Which pressure gives LaS (rock salt) a Drude plasma energy of 5.687 eV, within 0.008 eV? To find out, we calculate the Drude plasma energy with PBE in GPAW at several settings. Only the settings 0, 1, 2 and 3 GPa are open to calculation, and no values in between can be tried.

The search opens with a run at 2 GPa, which gives 5.803 eV. This is too high, and a single run does not tell us which way to go. A second run at 3 GPa gives 5.855 eV. Drawing a straight line through the last two results, we expect the target at roughly -0.2 GPa. We run at 0 GPa, the closest available setting, and obtain 5.689 eV. This is within the tolerance, and the search ends here after three runs.